The aim is to find the share of S replaced by N at which ScS (rock salt) has a volume per atom of 15.13 Å³ within 0.30 Å³, using LDA calculations in SIESTA. Runs are available only at 0, 25, 50, 75 and 100 %.

At 50 %, the starting point, the result is 13.80 Å³. Too low, but one run gives no direction. A second run at 100 % yields 10.90 Å³. A linear estimate from the last two runs puts the target near 27 %. The closest setting available is 25 %, and it yields 15.21 Å³. The search is complete after three runs, since this value is within the tolerance.

The runs described above are summarized below in chronological order.

```json
[
  {"share replaced (%)": 50, "volume per atom (Å³)": 13.80},
  {"share replaced (%)": 100, "volume per atom (Å³)": 10.90},
  {"share replaced (%)": 25, "volume per atom (Å³)": 15.21}
]
```